Goal: a shear modulus of 60.53 GPa, within 3.00 GPa, among 9 crystals that contain cadmium. Candidates are calculated singly with MACE-MPA-0 in MACE.

The volume per atom of every candidate is already known from earlier calculations. The table lists these values.

| candidate | volume per atom (Å³) |
|---|---|
| ZnCdO2 (P-6m2) | 14.171 |
| CdSnO3 (R3c) | 12.843 |
| Cd4B3SbO10 (Cm) | 12.795 |
| MgCdSi2As2P2 (P-4) | 22.882 |
| In2CdGeP4 (I-42m) | 24.887 |
| Mg3CdO4 (C2/m) | 10.676 |
| Mg4CdTeS4 (R3m) | 25.953 |
| CdCoSe2 (Cm) | 24.373 |
| ZnCdSi2O6 (Cm) | 10.016 |

Among crystals that contain cadmium, a larger volume per atom mostly goes with a lower shear modulus, as earlier results show. The search uses this to pick candidates.

1. The calculation for Mg3CdO4, the first candidate, gives 80.46 GPa.
2. Above the target: the next choice is ZnCdO2, with a larger volume per atom of 14.171 Å³, giving 21.88 GPa.
3. The linear estimate from the last two results places the target near a volume per atom of 11.865 Å³. The closest candidate left is Cd4B3SbO10 (12.795 Å³), which yields 31.33 GPa.

The search ends without a match. From the results so far and the rule that guided the search, the wanted crystal should have a volume per atom between 10.676 Å³ and 12.795 Å³. None of the untried candidates falls in that range. The closest result is that of Mg3CdO4, with 80.46 GPa.